Among 10 point defects in crystals that contain selenium, we seek a crystal whose change in volume per atom equals -1.406 % to within 0.080 %. Candidates are calculated one after the other with PBE+D3(BJ), using GPAW. From earlier calculations, the distance to the site's neighbours of the candidates is as follows.

```json
[
  {"candidate": "Ga6In2Te3Se5", "crystal structure": "P3m1", "defect": "5.56% Sn", "mean distance to neighbours (Å)": 2.8234},
  {"candidate": "ZrWSe2S2", "crystal structure": "P3m1", "defect": "12.5% Cl", "mean distance to neighbours (Å)": 2.6123},
  {"candidate": "HfTaW2Se8", "crystal structure": "P-6m2", "defect": "4.17% P", "mean distance to neighbours (Å)": 2.5286},
  {"candidate": "Ga3Te2Se", "crystal structure": "C2/m", "defect": "Cd-doped, cell of 36 atoms", "mean distance to neighbours (Å)": 2.7138},
  {"candidate": "InSbTe2Se", "crystal structure": "R3m", "defect": "25% Bi", "mean distance to neighbours (Å)": 2.9697},
  {"candidate": "ZrSn4Se2S8", "crystal structure": "P3m1", "defect": "8.33% Bi", "mean distance to neighbours (Å)": 2.7784},
  {"candidate": "WSe2", "crystal structure": "P6_3/mmc", "defect": "12.5% Ta, +0.8% biaxial strain in the (0001) plane", "mean distance to neighbours (Å)": 2.5637},
  {"candidate": "MoTeSe", "crystal structure": "P-6m2", "defect": "Cl-doped, cell of 24 atoms", "mean distance to neighbours (Å)": 2.5004},
  {"candidate": "HgSe", "crystal structure": "zinc blende", "defect": "12.5% Al", "mean distance to neighbours (Å)": 2.4674},
  {"candidate": "W2TeSe3", "crystal structure": "P3m1", "defect": "Bi-doped, cell of 24 atoms", "mean distance to neighbours (Å)": 2.7686}
]
```

In earlier results for point defects in crystals that contain selenium, the distance to the site's neighbours and the change in volume per atom mostly rise together, a larger distance to the site's neighbours corresponding to a larger change in volume per atom. This trend directs the search. The first calculation, for Bi-doped W2TeSe3, yields a change in volume per atom of 5.082 %. The result exceeds the target. The next candidate is therefore HgSe with 12.5% Al, whose distance to the site's neighbours is smaller at 2.4674 Å. Its result is -1.358 %. This crystal is therefore the one sought, and the search ends.